**Finding the biaxial strain in the (0001) plane that gives Li2TaNbO6 (R3) a chosen mean nearest-neighbour distance**

At which biaxial strain in the (0001) plane does the mean nearest-neighbour distance of Li2TaNbO6 (R3) reach 1.9727 Å, within 0.0020 Å? We answer this with calculations using PET-OMAD-S in UPET. Only the following settings can be used in a run: 0, +1.5, +3 and +4.5 %.

Starting at 0 %, the calculation gives 1.9456 Å. At this point the result is too low. It is known that stretching a crystal usually moves its atoms apart. Applying this, the next setting is +3 %, and the run gives 1.9737 Å. The result meets the target of 1.9727 Å within the tolerance. The search stops here. Interpolated between the runs, the setting that gives exactly 1.9727 Å is about +2.89 %.